Screening crystals of space group Cm that contain nitrogen by bulk modulus

We searched 15 crystals of space group Cm that contain nitrogen for a bulk modulus of 173.9 GPa (tolerance 9.0 GPa), calculating one candidate after another with PET-OMat-S in UPET.

The volume per atom of each candidate is already known from earlier calculations:

\begin{tabular}{lr}
\hline
candidate & volume per atom (Å³) \\
\hline
Al3Ga3Sb2N4 & 15.5 \\
AlGa2B3N6 & 8.6 \\
ScInC3N6 & 12.0 \\
NbW2CN2 & 11.3 \\
YAl3Ga2N6 & 12.2 \\
YGaIn2N4 & 15.5 \\
Ta5NbC2N4 & 11.8 \\
TiTa5C2N4 & 11.6 \\
B4PN3 & 7.3 \\
Al2PN & 15.0 \\
Al5In3Sb4P2N2 & 23.3 \\
ScGa3In2N6 & 13.6 \\
ScAl4GaN6 & 11.4 \\
Y3Sc4N7 & 13.0 \\
Nb3VC2N2 & 10.9 \\
\hline
\end{tabular}

The choice is guided by earlier results for crystals of space group Cm that contain nitrogen: in these, a larger volume per atom usually comes with a lower bulk modulus. The first candidate is ScGa3In2N6, with a bulk modulus of 141.5 GPa. That is too low, so next is a crystal with a smaller volume per atom: YAl3Ga2N6, at 12.2 Å³. It gives 160.5 GPa. A linear estimate from the last two points suggests a volume per atom near 11.2 Å³. The closest remaining candidate is NbW2CN2, at 11.3 Å³, giving 313.3 GPa. Too high. A larger volume per atom should help, so ScInC3N6 (12.0 Å³) comes next, giving 58.1 GPa. The result is below the target, so we moved to ScAl4GaN6, whose volume per atom is smaller at 11.4 Å³. It gives 177.1 GPa. So this is the one, and the search is complete after five runs.